At which pressure does the volume per atom of La2LuAl3O9 (Cmmm) reach 10.27 Å³, within 0.03 Å³? We answer this with r2SCAN calculations in VASP 6.6.1. We can only run the calculations at 0, 1.5, 3 and 6 GPa.

At 0 GPa, the first result is 10.48 Å³. The value so far is too high. Since pressure lowers the volume per atom, we move to 3 GPa, which gives 10.34 Å³. The step helped but was too small. A run further along, at 6 GPa, gives 10.21 Å³. Neither 3 GPa nor 6 GPa gives a result within the tolerance, although the target of 10.27 Å³ lies between them and they are neighbours. The better of the two is 6 GPa with 10.21 Å³. A straight line through both results crosses the target near 4.6 GPa.

The table below lists all runs described above, in the order in which they were made.

<table>
<tr><th>pressure (GPa)</th><th>volume per atom (Å³)</th></tr>
<tr><td>0</td><td>10.48</td></tr>
<tr><td>3</td><td>10.34</td></tr>
<tr><td>6</td><td>10.21</td></tr>
</table>